Search for a chosen density among crystals of space group Fmmm

A density of 5.801 g/cm³, within 0.700 g/cm³, is sought among 8 crystals of space group Fmmm. Candidates are calculated one after another with PBEsol in VASP. For all candidates, the mean atomic mass is known in advance. The values are as follows.

```
candidate,mean atomic mass (u)
Ba,137
Re,186
HBr,40
In,115
Ta,181
W,184
Zr,91
Li,7
```

For crystals of space group Fmmm, earlier results link a higher mean atomic mass with a higher density in most cases. The choice of the next candidate followed this rule.

The search starts with Li. The result is 0.574 g/cm³. The result is below the target. So the next candidate has a higher mean atomic mass: HBr, at 40 u. It gives 2.866 g/cm³. The last two results define a straight line. It reaches the target near a mean atomic mass of 82 u. Zr, with 91 u, is closest. It yields 6.706 g/cm³. Of the values computed in three runs, the one for Zr (6.706 g/cm³) came closest. By those results and the search rule, the wanted crystal should have a mean atomic mass between 40 u and 91 u. No untried candidate falls there, so the search ends without a result.